The question here: at what biaxial strain in the (001) plane does the band gap of YAl3O6 (C2/m) reach 4.784 eV, within 0.020 eV? We answer it with PBE calculations in VASP. Calculations can be done at -3.6, -2.4, -1.2 and 0 % and at no other settings.

Our first calculation is at 0 %, and it gives 4.418 eV.
We started at the edge of the range and landed too low. From here the search can only go one way, so we try -1.2 %. This gives 4.591 eV.
Going by a straight line through the two latest runs, the target sits at about -2.5 %. We run at -2.4 % and obtain 4.712 eV.
Drawing a straight line through the last two results, we expect the target at about -3.1 %. At -3.6 %, the nearest setting we can use, the result is 4.777 eV.
This lands close enough to 4.784 eV, and we stop.